### Screening crystals of space group P3m1 that contain silver by elastic constant C33

To find which of 10 crystals of space group P3m1 that contain silver reaches an elastic constant C33 of 236.31 GPa (within 3.00 GPa), I ran EAM in LAMMPS on one candidate after another.

From earlier calculations I already had the volume per atom of each candidate:

<table>
<tr><th>candidate</th><th>volume per atom (Å³)</th></tr>
<tr><td>Ti2Cu3Ag</td><td>15.1</td></tr>
<tr><td>CoCu5Ag2</td><td>13.4</td></tr>
<tr><td>Co5Ag6Au</td><td>14.7</td></tr>
<tr><td>Co5CuAg6</td><td>14.4</td></tr>
<tr><td>Co10NiAg</td><td>11.7</td></tr>
<tr><td>TiAlAg</td><td>17.4</td></tr>
<tr><td>TiCuAg2</td><td>16.3</td></tr>
<tr><td>Co5Ni4Ag</td><td>11.7</td></tr>
<tr><td>Co5CuAg2</td><td>12.9</td></tr>
<tr><td>AlCoAg</td><td>14.9</td></tr>
</table>

Among crystals of space group P3m1 that contain silver, a larger volume per atom has mostly gone with a lower elastic constant C33 in earlier results. I relied on that when picking candidates.

I started with TiCuAg2, which gives 182.66 GPa.

To bring the value up, Co5CuAg6 is chosen for its smaller volume per atom (14.4 Å³). Result: 220.94 GPa.

Fitting a straight line to the last two results, the target should be at a volume per atom of roughly 13.6 Å³. The closest remaining candidate is CoCu5Ag2 (13.4 Å³), which gives 212.80 GPa.

That result for CoCu5Ag2 goes against the trend, so the volume per atom alone doesn't decide it. I continued from this point. To bring the value up, Co5CuAg2 is chosen for its smaller volume per atom (12.9 Å³). Result: 237.35 GPa.

Co5CuAg2 meets the target with 237.35 GPa, after four runs.